# Screening crystals of space group Amm2 that contain bromine for a target formation energy

This search goes through 9 crystals of space group Amm2 that contain bromine, one at a time, until one shows a formation energy of -0.656 eV/atom within 0.030 eV/atom. Method: PBEsol in GPAW. Known volume per atom of the candidates, taken from earlier calculations:

\begin{tabular}{lr}
\hline
candidate & volume per atom (Å³) \\
\hline
Cs2Ag4BrCl5 & 29.892 \\
Cs4Au4I3Br9 & 34.806 \\
Ag2BrF & 18.881 \\
Cs2SnPbBr5Cl & 38.600 \\
Rb2CaSnBrCl5 & 32.821 \\
Cs2PdBr3Cl & 39.362 \\
K2PtI3Br & 38.525 \\
Cs2CdSnBr5Cl & 34.781 \\
In2BrCl & 28.684 \\
\hline
\end{tabular}

Guide for the choice: in earlier results for crystals of space group Amm2 that contain bromine, volume per atom and formation energy mostly move in opposite directions, a larger volume per atom with a lower formation energy.

The first candidate is Cs4Au4I3Br9. Its formation energy comes out as -1.003 eV/atom.

To raise the result, the next crystal has a smaller volume per atom: Cs2Ag4BrCl5, at 29.892 Å³. Its calculation gives -0.968 eV/atom.

That is below the target, so the next candidate should have a smaller volume per atom: In2BrCl, whose volume per atom is 28.684 Å³. It gives -0.764 eV/atom.

Since the value is too low, Ag2BrF is tried next for its smaller volume per atom of 18.881 Å³. It gives -0.553 eV/atom.

Target -0.656 eV/atom not reached. The rule behind the search and the results to date point to a volume per atom between 18.881 Å³ and 28.684 Å³. No untried candidate lies there. The closest result came from Ag2BrF, with -0.553 eV/atom.